This example asks at which pressure the density of Co2NiSi6 (P-3m1) equals 5.054 g/cm³, to within 0.010 g/cm³. We answer it by calculations in CP2K 2026.2 with optB88-vdW. Calculations are available only at the following settings: 0, 2, 4, 6 and 8 GPa.

We start at 0 GPa and obtain 4.889 g/cm³.

The value so far is too low. Since pressure raises the density, the next setting should lie on the side this indicates, so we try 2 GPa. It gives 4.949 g/cm³.

A linear estimate from the last two runs puts the target at about 5.5 GPa. The nearest setting we can use is 6 GPa, and it gives 5.059 g/cm³.

The search therefore ends after three runs, since the result is within the tolerance.

All the runs discussed so far appear in the table below, listed in the order they were done.

```
pressure (GPa)  density (g/cm³)
0                         4.889
2                         4.949
6                         5.059
```